The question addressed was which of 11 crystals that contain tellurium would have a minimum direct gap of 1.722 eV with a tolerance of 0.040 eV. Calculations with SCAN in VASP were performed on one candidate at a time. The atomic positions and cell shapes were taken from an earlier relaxation with PBE. The following table gives the mean atomic mass of each candidate, which was known before the search began.

<table>
<tr><th>candidate</th><th>mean atomic mass (u)</th></tr>
<tr><td>Ge4SnTe4S (R3m)</td><td>95</td></tr>
<tr><td>BeCd2HgTe4 (Pm)</td><td>118</td></tr>
<tr><td>W2TeO9 (Cmmm)</td><td>53</td></tr>
<tr><td>Pb4Te2SeS (Pmm2)</td><td>149</td></tr>
<tr><td>CdHg2Te3 (C2)</td><td>149</td></tr>
<tr><td>Mn2TeSe (P-6m2)</td><td>79</td></tr>
<tr><td>Zn2Cd3TeSe4 (Cm)</td><td>91</td></tr>
<tr><td>KInTe2 (I4/mcm)</td><td>102</td></tr>
<tr><td>Mg2Cd3Te4S (Cm)</td><td>93</td></tr>
<tr><td>Mg4ZnTe3S2 (R3m)</td><td>61</td></tr>
<tr><td>Pb2TeS (P4/mmm)</td><td>144</td></tr>
</table>

Earlier work on crystals that contain tellurium had shown a general tendency for a higher mean atomic mass to accompany a smaller minimum direct gap, and the search followed this tendency.

Starting with CdHg2Te3, the calculation gave 0.943 eV. To raise the result, a candidate with a lower mean atomic mass was selected, namely Mg2Cd3Te4S (93 u). It gave 1.466 eV. By a linear estimate from the two latest results, the target corresponds to a mean atomic mass of about 66 u. The closest remaining candidate, Mg4ZnTe3S2 at 61 u, yielded 1.738 eV. The value agreed with the target of 1.722 eV, so this crystal was taken as the one sought.